Which of 13 crystals of four elements has a density of 9.1 g/cm³, within 0.3 g/cm³, is determined by calculating the density of one candidate at a time with PET-OMat-S in UPET. The table below gives the known mean atomic mass of every candidate.

```
candidate    structure  mean atomic mass (u)
Mg2CrWO8          Amm2                    34
InB3As2N2          R3m                    41
La2Pt2SiGe        Pmm2                   128
Na4SrSe2I2      P4/mmm                    66
TaMo3CN             Cm                    82
TaNbVC3           Imm2                    60
Al2Ga2AsN3        P3m1                    39
AlAgPtRu        P4/nmm                   108
NaYVO4            I4mm                    32
AlGaPN      I2_12_12_1                    35
SrZrPI             R3m                    84
Y3TiCd5Si6        P31m                    70
TiNbCoSi2        I-4m2                    51
```

Among crystals of four elements, a higher mean atomic mass has in earlier results mostly gone with a higher density, and the choice is made accordingly. Na4SrSe2I2 is calculated first. Its density is 3.0 g/cm³. This is below the target, so a crystal with a higher mean atomic mass is taken next: La2Pt2SiGe, with a mean atomic mass of 128 u. It gives 9.3 g/cm³. The value is within the tolerance of the target, so this is the crystal that was looked for, and two runs were needed.